The aim is to establish the biaxial strain in the (001) plane for which the minimum direct gap of HfNiGe (half-Heusler) lies within 0.01 eV of 1.04 eV. To this end, runs at several settings were made with LDA (VWN) in FLEUR. These calculations start from structures that had been relaxed with PBEsol. The available settings are restricted to -3.6, -2.4, -1.2 and 0 %, and no intermediate values can be computed.

The first run, at -3.6 %, gives 0.96 eV. The search began at a setting at the edge of the range, where the value proved too low. This leaves settings on a single side, of which -1.2 % comes next. Its result is 1.12 eV. Drawing a straight line through the two most recent results, one expects the target at roughly -2.4 %. At -2.4 %, the nearest setting to this, the value is 1.04 eV. This value lies within the tolerance, so no further runs are needed.